## Tuning the density of Ba2MgI2Cl4 (I4/mmm) by pressure

To find the pressure at which Ba2MgI2Cl4 (I4/mmm) had a density of 3.536 g/cm³, within 0.010 g/cm³, a series of PBEsol calculations was run in VASP. The calculations were restricted to the settings 0, 0.5, 1, 1.5 and 2 GPa, and no other values were accessible.

The first value obtained, at 1 GPa, was 3.689 g/cm³. Because pressure raises the density, and the value obtained so far was too high, the appropriate next setting was 0 GPa. It gave 3.538 g/cm³. This was within the tolerance, and the search ended there.